A search over biaxial strain in the (001) plane for a chosen mean nearest-neighbour distance of WMo2S6 (Cm)

This search concerned the biaxial strain in the (001) plane needed for WMo2S6 (Cm) to reach a mean nearest-neighbour distance of 2.392 Å, within 0.001 Å. The mean nearest-neighbour distance was calculated with PBE+D3(BJ), using GPAW. Runs were possible at -1.5, 0, +1.5 and +3 % and at no intermediate or further settings.

The first value obtained, at 0 %, was 2.401 Å. The result up to this point had been too high. As stretching a crystal usually moves its atoms apart, -1.5 % lay on the side that should correct this, and it gave 2.392 Å. The result lay within the tolerance of the target, so the search for 2.392 Å was complete after two runs.